At which strain along [100] under uniaxial stress does the band gap of LiScAs2O7 (C2) come to 3.614 eV, within 0.009 eV? The following runs with PBEsol in VASP settle this. Calculations are available only at the following settings: -2.4, -1.2, 0, +1.2 and +2.4 %.

A first run at 0 % yields 3.593 eV.

The value is too low. With only one run we cannot tell the direction, so we try -2.4 % next and get 3.641 eV.

Drawing a straight line through the last two results, we expect the target near -1.0 %. We run the closest available setting, -1.2 %, and get 3.640 eV.

The target of 3.614 eV lies between the results for -1.2 % and 0 %, which are neighbouring settings, but neither result is within the tolerance. The closer of the two is 0 %, with 3.593 eV. A straight line between the two results reaches the target at about -0.5 %.